## A search among crystals of two elements for a given Young's modulus

The aim of this search is to find which of 12 crystals of two elements has a Young's modulus of 249.25 GPa, within 10.00 GPa. The Young's modulus is calculated for one candidate at a time with PET-OMAD-S in UPET. The table below records the mean nearest-neighbour distance of the candidates, taken from earlier calculations.

| candidate | structure | mean nearest-neighbour distance (Å) |
|---|---|---|
| Pd3Pb | Cu3Au type | 2.856 |
| AuRh3 | Cmmm | 2.721 |
| LuPt3 | Cu3Au type | 2.852 |
| IrSn2 | fluorite | 2.744 |
| TeSe | P4/mmm | 2.940 |
| Al2O3 | Fdd2 | 1.820 |
| Al2S3 | R-3c | 2.375 |
| KI | rock salt | 3.503 |
| GaN | zinc blende | 1.948 |
| AlPd | P2_13 | 2.554 |
| TaSi2 | I4/mmm | 2.670 |
| BiSb | NiAs type | 3.169 |

Earlier results for crystals of two elements show that those with a larger mean nearest-neighbour distance mostly have a lower Young's modulus, and this guides the choice of candidates.

The search started from AlPd, for which the calculated Young's modulus is 173.49 GPa. Since the value falls short of the target, the next candidate was chosen with a smaller mean nearest-neighbour distance. This is Al2S3, at 2.375 Å, and the result was 135.52 GPa. The result for Al2S3 moved away from the target, contrary to the rule of thumb, which indicates that mean nearest-neighbour distance is not the only factor. The search continues. As the value is too low, the search moved to a smaller mean nearest-neighbour distance, taking Al2O3 (1.820 Å). The outcome was 326.37 GPa. A straight line through the last two results places the target at a mean nearest-neighbour distance of about 2.044 Å. Of the remaining candidates, GaN comes nearest, at 1.948 Å, and it gave 252.99 GPa. The result matches the target of 249.25 GPa, so this is the crystal that was looked for.